The task is to find, among 11 crystals that contain molybdenum, one with a density of states near the Fermi level of 0.8 states/eV per atom ± 0.1 states/eV per atom. Candidates are calculated one by one with LDA in FLEUR. All calculations start from structures relaxed with PBEsol.

The mean atomic mass of each candidate is already known:

```
candidate	structure	mean atomic mass (u)
SrMoO3	cubic perovskite	46
TaMo	P4/nmm	138
FeCo3Cu3Mo	P-4m2	65
CoMo	Pmma	77
MoN	P6_3/mmc	55
TaMo4	R-3m	113
TaMoCN	P4/mmm	76
WMo2N3	P-6m2	70
WMo2	CdI2 type	125
TiMo3N4	P-6m2	49
HfMoCN	P3m1	75
```

For crystals that contain molybdenum, earlier results link mean atomic mass and density of states near the Fermi level. A higher mean atomic mass usually comes with a higher density of states near the Fermi level. The next candidate is chosen on this basis.

The search starts with TaMoCN. The result is 0.5 states/eV per atom. Since this falls short of the target, the search moves to a higher mean atomic mass. TaMo4 has 113 u and gives 0.8 states/eV per atom. This is the crystal sought. The search took two runs.